## On the strain along [010] under uniaxial stress at which ZrRuSi2Ge2 (C2) attains a set density

The strain along [010] under uniaxial stress is to be found at which ZrRuSi2Ge2 (C2) has a density of 7.037 g/cm³, within 0.006 g/cm³. Calculations are done with MACE-MPA-0 in MACE. Runs can be performed at the following settings only: -3, -2, -1 and 0 %.

A first run at 0 % gives 6.960 g/cm³.

So far the result is too low. It is known that stretching a crystal usually lowers its density. The next setting was therefore −2 %, which gave 7.020 g/cm³.

A linear estimate from the last two runs puts the target near −2.6 %. The closest setting available is −3 %, which gives 7.051 g/cm³.

No available setting satisfies the tolerance. −3 % and −2 % are neighbours whose results enclose 7.037 g/cm³, but neither is close enough. −3 % is the closest, with 7.051 g/cm³. Linear interpolation between them gives about −2.5 %.